Finding a chosen Young's modulus among crystals of space group Cm

Which of 8 crystals of space group Cm has a Young's modulus of 296.69 GPa, within 5.00 GPa? The Young's modulus is calculated for one candidate at a time. The calculations use PET-OMAD-S in UPET. For each candidate, the volume per atom has already been calculated. The values are collected below.

| candidate | volume per atom (Å³) |
|---|---|
| Pd5Pt3Si4Ge4 | 15.309 |
| SiGe9 | 22.455 |
| B6AsP5 | 11.867 |
| YGaInN3 | 14.664 |
| Al7As3P4 | 21.449 |
| AlIn4As3P2 | 25.901 |
| Sc4Zn4Cd2PdPt | 17.311 |
| Y2ScAlGaIn3N8 | 11.898 |

The choice is guided by earlier results. In crystals of space group Cm, the volume per atom and the Young's modulus mostly move in opposite directions. A larger volume per atom points to a lower Young's modulus.

First comes Pd5Pt3Si4Ge4. Its result is 150.73 GPa.

The value falls short. So the search moves to a smaller volume per atom. Next is B6AsP5, with 11.867 Å³. It yields 300.14 GPa.

This crystal meets the target of 296.69 GPa. The search is complete.